Searching crystals of space group I-4m2 for a target mean nearest-neighbour distance

Which of 11 crystals of space group I-4m2 has a mean nearest-neighbour distance of 1.9792 Å, within 0.0300 Å? We calculate the mean nearest-neighbour distance one candidate at a time with PBEsol in VASP. The table below lists the mean atomic mass of each candidate, which is already known.

| candidate | mean atomic mass (u) |
|---|---|
| Ga4InN5 | 46 |
| Ge3Sn5C2 | 84 |
| CdHgTeSe | 130 |
| Cu2AgRu | 84 |
| NbRuSi2 | 63 |
| In5AsP2N2 | 74 |
| Na2LaNdO4 | 49 |
| HfBN2Cl | 51 |
| ScSnSbS4 | 59 |
| Hf4CN | 123 |
| ZrHf2TiN4 | 69 |

The choice is guided by earlier results for crystals of space group I-4m2: where the mean atomic mass is higher, the mean nearest-neighbour distance is mostly larger as well.

A first run on Ge3Sn5C2 yields 2.4322 Å. With the result too high, we turn to Ga4InN5, which has a lower mean atomic mass (46 u). Result: 1.9725 Å. This crystal is the one sought, so the search ends after two runs.